Which pressure brings the lattice parameter a of ZnS (wurtzite) to 3.680 Å, give or take 0.010 Å? The answer comes from PET-MAD-S 1.6+D3(BJ) calculations in UPET. Results are available for 0, 4, 8 and 16 GPa, and nowhere in between.

At 0 GPa, the starting run gives 3.788 Å.

It is known that pressure usually shortens the lattice parameters. With the current value too high, the next setting is 8 GPa, and it gives 3.677 Å.

This is within the tolerance, so the search ends here.